Biaxial strain in the (001) plane needed for the target volume per atom of NiW (P4/mmm)

We look for the biaxial strain in the (001) plane at which NiW (P4/mmm) has a volume per atom of 12.680 Å³, within 0.030 Å³. All runs use PBEsol in VASP. Calculations can be run at -3.6, -2.4, -1.2 and 0 % and at no other settings.

At 0 %, the first run gives 12.967 Å³. So far the result is too high, and stretching a crystal usually gives it more volume. The search therefore moves to −1.2 %, giving 12.858 Å³.

A straight line through the last two results meets the target at about −3.2 %, so we run at the nearest available setting, −3.6 %, and get 12.626 Å³. Since the target falls between −3.6 % and −1.2 %, we try −2.4 % and get 12.754 Å³. Outcome: no suitable setting. The results for the neighbours −3.6 % and −2.4 % enclose 12.680 Å³, both outside the tolerance. −3.6 % is closest, giving 12.626 Å³. The line through both results meets the target at roughly −3.1 %.